A crystal with the wanted band gap among crystals that contain nitrogen

Goal: find a crystal among 10 crystals that contain nitrogen with a band gap of 0.96 eV ± 0.07 eV. Each candidate gets its own LAK run in VASP. Structures: relaxed earlier with PBEsol, then used as they were. Each candidate's mean atomic mass is already available. The list:

| candidate | mean atomic mass (u) |
|---|---|
| AlGaAsN (Pmm2) | 46.41 |
| ScAlN2 (I4_1/amd) | 24.99 |
| AlB3PN3 (Cm) | 16.55 |
| Sc3Ga2InN6 (Cm) | 39.43 |
| Sc3GaN4 (R-3m) | 32.58 |
| HfTi2Nb3N6 (C2/m) | 53.08 |
| ZnGeN2 (R3m) | 41.51 |
| TiVMoN3 (P3m1) | 39.46 |
| YSc2AlN4 (I-4m2) | 32.73 |
| AlGaIn6N8 (P3m1) | 56.11 |

Among crystals that contain nitrogen, a higher mean atomic mass has mostly gone with a smaller band gap in earlier results, so the search uses that as a guide.

I started with Sc3GaN4, which gives a band gap of 1.12 eV.

The result is above the target, so the next candidate should have a higher mean atomic mass. YSc2AlN4 has 32.73 u and comes out at 1.04 eV.

That's too high, so next is a crystal with a higher mean atomic mass: Sc3Ga2InN6, at 39.43 u. It gives 1.96 eV.

With Sc3Ga2InN6, the result moved off target despite its mean atomic mass. The search goes on. Since the value is too high, AlGaIn6N8 is tried next for its higher mean atomic mass of 56.11 u. It gives 1.03 eV.

This crystal fits the target of 0.96 eV. The search ends here.